Among 15 crystals of space group R-3m, one with a band gap of 0.79 eV, within 0.10 eV, was to be found. Candidates were calculated one at a time with rSCAN in VASP. Before these calculations, the structures were relaxed with PBEsol.

The following table lists the mean atomic mass of each candidate, as already known:

| candidate | mean atomic mass (u) |
|---|---|
| TlBiS2 | 119.4 |
| CsTe2Se6 | 95.8 |
| CsTe2S6 | 64.5 |
| MgZnO2 | 30.4 |
| IrRuSi4 | 67.6 |
| Zr6NbN7 | 52.7 |
| Sc4AlN5 | 27.7 |
| CsTe2O6 | 53.8 |
| NaCrO2 | 26.7 |
| YSc6N7 | 32.6 |
| TiMoN2 | 43.0 |
| IrRu | 146.6 |
| Li4GaIn2Sb | 56.1 |
| NaFeO2 | 27.7 |
| Sc4InN5 | 36.5 |

The candidates were chosen with the help of earlier results for crystals of space group R-3m, in which a higher mean atomic mass mostly goes together with a smaller band gap.

1. The search was started with TiMoN2, which gave 0.00 eV.
2. Too low, so the search moved to a lower mean atomic mass, choosing NaCrO2 at 26.7 u. It gave 2.41 eV.
3. The last two results, joined by a straight line, reach the target at a mean atomic mass of about 37.7 u. The candidate nearest to this, Sc4InN5 (36.5 u), gave 0.82 eV.

This crystal is therefore the one that was looked for, and the search was ended there.